**Picking a crystal with a set Debye temperature from crystals that contain indium**

The aim is to find, among 11 crystals that contain indium, a crystal with a Debye temperature of 318.27 K within 20.00 K. Candidates are calculated one after another with PBEsol in VASP.

For every candidate, the mean atomic mass is known in advance and given below.

<table>
<tr><th>candidate</th><th>mean atomic mass (u)</th></tr>
<tr><td>Sc3InC (Pm-3m)</td><td>52</td></tr>
<tr><td>AlIn2As3 (Imm2)</td><td>80</td></tr>
<tr><td>Sc3In2N5 (I4/mmm)</td><td>43</td></tr>
<tr><td>ZnIn2O4 (spinel)</td><td>51</td></tr>
<tr><td>Al3InAs4 (R3m)</td><td>62</td></tr>
<tr><td>AlIn3As4 (Pmm2)</td><td>84</td></tr>
<tr><td>Sc3AlInN5 (Cm)</td><td>35</td></tr>
<tr><td>In4Sb2AsP (R3m)</td><td>101</td></tr>
<tr><td>GaInAg2Se4 (I-4)</td><td>90</td></tr>
<tr><td>ScGa2InO6 (P3m1)</td><td>40</td></tr>
<tr><td>ScAl2In3N6 (P31m)</td><td>44</td></tr>
</table>

Earlier results for crystals that contain indium show that those with a higher mean atomic mass mostly have a lower Debye temperature. This guides the choice of candidates.

1. The search begins with AlIn3As4. Its Debye temperature is 263.51 K.
2. Too low. A lower mean atomic mass should help, so AlIn2As3 (80 u) comes next and yields 273.93 K.
3. A linear estimate from the last two results places the target near a mean atomic mass of 63 u. The closest remaining candidate is Al3InAs4 (62 u), which yields 330.89 K.

This is the crystal that was sought, and no further candidates need to be checked.